Search for a target band gap among crystals that contain gallium

To identify which of 11 crystals that contain gallium has a band gap of 0.561 eV within 0.100 eV, we compute the band gap of individual candidates sequentially with PBE in CP2K 2026.2. The geometries used here were obtained from an earlier relaxation with PBEsol.

The following table gives the known mean atomic mass for all candidates.

| candidate | mean atomic mass (u) |
|---|---|
| Sc2GaN3 (P-3m1) | 33.61 |
| Ga2SiGeO7 (Cm) | 32.01 |
| AlGaIn4As6 (P3m1) | 83.79 |
| YGaH2Se2 (Pmm2) | 53.10 |
| ScGa3O6 (R3) | 35.01 |
| AlGa2Bi3 (I-4m2) | 132.23 |
| ScGaGeSe4 (I-4m2) | 71.88 |
| GaAgSeS (I2_12_12_1) | 72.16 |
| Al2Ga3P5 (R3m) | 41.80 |
| Cr3GaN (Pm-3m) | 47.94 |
| GaInO3 (P6_3/mmc) | 46.51 |

The choice of the next candidate is informed by earlier results for crystals that contain gallium, in which the band gap tends to be smaller where the mean atomic mass is higher. For the first candidate, Ga2SiGeO7, the calculation yields 2.821 eV. With the result too high, AlGaIn4As6 is selected for its higher mean atomic mass (83.79 u). Its calculated value is 0.000 eV. A linear estimate from the two most recent results suggests a mean atomic mass of approximately 73.49 u. The nearest remaining candidate is GaAgSeS, with 72.16 u, which yields 0.629 eV. Its result meets the target of 0.561 eV, so this is the crystal that was looked for.